Here is a search problem. For InAs (wurtzite), at which thickness of a film with (10-10) faces does the band gap come to 0.69 eV within 0.03 eV? The runs use PBEsol in SIESTA 5.4.2. The available settings are limited to 7.5, 11.2, 14.9 and 18.7 Å.

We start at 18.7 Å. The result is 0.41 eV.

We began at one end of the range and got a value below the target. The search can only continue in one direction now. Trying 11.2 Å gives 0.71 eV.

This meets the target of 0.69 eV within the tolerance, which took two runs in all.